Which of 11 crystals that contain carbon has a formation energy of -0.142 eV/atom, within 0.030 eV/atom? We calculate the formation energy for one candidate at a time, with r2SCAN+D3(BJ) in the unnamed code. We already know the mean atomic mass for each candidate:

| candidate | mean atomic mass (u) |
|---|---|
| CO2 (R-3c) | 14.7 |
| H3C4S2NO (P-1) | 13.2 |
| H3Se2C4NO (P-1) | 21.7 |
| CS2 (R-3c) | 25.4 |
| H8C9O (P2_1/c) | 7.3 |
| H2C6S2I2O (P-1) | 31.4 |
| Te2H3C4NO (P-1) | 30.6 |
| Se2C (R-3c) | 56.7 |
| H8C9S (P2_1/c) | 8.2 |
| Te2C (R-3c) | 89.1 |
| H8SeC9 (P2_1/c) | 10.8 |

Among crystals that contain carbon, a higher mean atomic mass mostly goes with a higher formation energy, as earlier results show. This guides our next pick.

First we calculate H8C9S. We get -0.084 eV/atom.

Above the target. Next comes H8C9O, with a lower mean atomic mass of 7.3 u. It gives -0.148 eV/atom.

This is the crystal we are looking for, so the search ends.